Locating a target volume per atom for SiS2 (I-42d) by scanning the pressure

For SiS2 (I-42d), the pressure giving a volume per atom of 20.47 Å³ within 0.20 Å³ is sought through HSE06 calculations in VASP 6.6.1. Runs are available at 0, 1.5, 3 and 6 GPa and at no intermediate values.

At 1.5 GPa, the initial calculation yields 21.36 Å³. Because pressure lowers the volume per atom, a result that is too high points to 6 GPa as the next setting. This run gives 19.10 Å³. Linear estimation from the last two points suggests about 3.3 GPa, so 3 GPa is run next, yielding 20.48 Å³. This value is within the tolerance, and the search stops here after three runs.